## Finding the pressure that gives AgAuPd2 (C2/m) the wanted lattice parameter c

We want the pressure at which AgAuPd2 (C2/m) has a lattice parameter c of 4.8612 Å, within 0.0070 Å. The calculations for this are done with PBE in the unnamed code. The available settings are 0, 5, 10 and 15 GPa, and runs can only be done at these values.

At 0 GPa, the first calculation gives 4.9633 Å.

The current result is too high. We can use what we know, namely that pressure usually shortens the lattice parameters, to pick 10 GPa as the next setting. It gives 4.8618 Å.

We have hit the target of 4.8612 Å closely enough, so no more runs are needed. In total the search took two runs.